The task is to find the pressure at which the minimum direct gap of MgO (rock salt) reaches 7.87 eV, to within 0.08 eV. Calculations with G0W0@PBE in ABINIT are used to answer it. The crystal structures were relaxed beforehand with PBEsol. Only the settings 0, 3, 6 and 12 GPa are available for calculation.

A first calculation at 0 GPa yields 7.21 eV. The initial run was made at a limit of the range, and its value is below the target. With only one side left to explore, the next run is 3 GPa. The result is 7.44 eV.

A straight line through the last two runs suggests 8.6 GPa. The nearest setting that can be used is 6 GPa, giving 7.65 eV. A straight line through the last two runs reaches the target at about 9.1 GPa. The nearest available setting is 12 GPa, which gives 8.05 eV. The target of 7.87 eV falls between the results for the neighbouring settings 6 GPa and 12 GPa. Neither is within tolerance, so the search closes with no setting found. The best available is 12 GPa at 8.05 eV, and a straight-line estimate puts the target near 9.3 GPa.

A complete record of the runs, in order of execution, is given in the table below.

```
pressure (GPa),minimum direct gap (eV)
0,7.21
3,7.44
6,7.65
12,8.05
```